Which of 10 crystals with the bcc structure has an elastic constant C44 of 55.35 GPa, within 3.00 GPa? The elastic constant C44 is calculated with EAM in LAMMPS, one candidate at a time.

For each candidate, the mean nearest-neighbour distance is already known from previous calculations:

```
candidate  mean nearest-neighbour distance (Å)
Ta                                       2.860
Fe                                       2.482
Cu                                       2.486
Mo                                       2.728
W                                        2.741
Mg                                       3.113
Ti                                       2.851
Pd                                       2.701
Ag                                       2.842
Au                                       2.820
```

For crystals with the bcc structure, previous results suggest a simple guide: where the mean nearest-neighbour distance is larger, the elastic constant C44 is mostly lower. The candidates are picked with this in mind.

The first candidate is Fe, with an elastic constant C44 of 116.82 GPa. Because this is too high, we try Au, which has a larger mean nearest-neighbour distance (2.820 Å), and obtain 53.33 GPa. This crystal meets the target of 55.35 GPa, and the search stops after two runs.